We need the pressure that brings the lattice parameter c of Na2SnPbI6 (P4/mmm) to 5.8889 Å, within 0.0200 Å. Runs are made with PET-OMAD-S in UPET 0.3.1. We can run at 0, 1.5, 3 and 6 GPa and at no other setting.

We begin at 0 GPa and get 6.1514 Å. It is known that pressure usually shortens the lattice parameters. The value is too high, so 1.5 GPa is the next setting. It gives 5.9964 Å. By a straight line through the last two results, the target lies at about 2.5 GPa. Closest setting: 3 GPa. It gives 5.8800 Å. The result is close enough to 5.8889 Å. The search ends here, after three runs.